Which thickness of a film with (0001) faces brings the minimum direct gap of Ga2O3 (R-3c) to 2.84 eV, within 0.01 eV? PBE+D4 calculations in VASP give the answer. The structures were relaxed beforehand with PBEsol, a different method. Runs are possible only at 6.7, 9, 11.2 and 13.4 Å.

The search starts at 6.7 Å, which gives 3.19 eV. Because the first run already sits at the end of the available range and its result is too high, the search continues on the one remaining side with 11.2 Å, which yields 2.86 eV. Still short of the target, the search goes further to 13.4 Å: 2.84 eV. With 2.84 eV at 13.4 Å, the target is reached after three runs.